The question now is at which strain along [110] under uniaxial stress the transverse strain of AlAs (zinc blende) reaches -0.3 %, to within 0.1 %. I answer it with LAK calculations in VASP. The runs I have available cover -3, -1.5, +1.5 and +3 % and nothing in between.

At +3 % I obtain -0.7 %.

I have a value that is too low. Because a crystal that is stretched in one direction usually shrinks across it, the next setting to try is -1.5 %, and it yields 0.3 %.

A linear estimate based on the last two runs points to about +1.2 %. At +1.5 %, the nearest available setting, the result is -0.3 %.

This is near enough to -0.3 %, and the search is finished.